### Searching crystals of three elements for a target maximum zone-centre phonon frequency without LO shift

We look for a crystal among 12 crystals of three elements whose maximum zone-centre phonon frequency without LO shift is 170.55 cm⁻¹, to within 20.00 cm⁻¹. Candidates are calculated one by one with PBE in VASP. Earlier calculations give the mean nearest-neighbour distance for every candidate, as shown in the following table.

```
candidate           mean nearest-neighbour distance (Å)
ZrCdN2 (R-3m)                                     2.304
MgGeO3 (R32)                                      1.953
Na4AsBr (I4/mmm)                                  3.062
NiPt3S4 (Pmmm)                                    2.287
Ni2RuSi6 (I4/mmm)                                 2.372
B4P3N (Pmm2)                                      1.784
LiAgO (P4/mmm)                                    2.099
Cd5Se4S (R3m)                                     2.648
Na2AgSn (P6_3/mmc)                                3.054
Hg3S2Cl2 (I2_13)                                  2.587
Si2GeC (P3m1)                                     2.048
NaMnO2 (C2/m)                                     2.045
```

Earlier results for crystals of three elements show that those with a larger mean nearest-neighbour distance mostly have a lower maximum zone-centre phonon frequency without LO shift. This guides the choice of the next candidate.

1. The first candidate is Cd5Se4S, whose maximum zone-centre phonon frequency without LO shift comes out at 261.18 cm⁻¹.
2. Since the result exceeds the target, the next choice is Na2AgSn, whose mean nearest-neighbour distance of 3.054 Å is larger. It yields 158.96 cm⁻¹.

This crystal is the one the search was for. It took two runs to find it.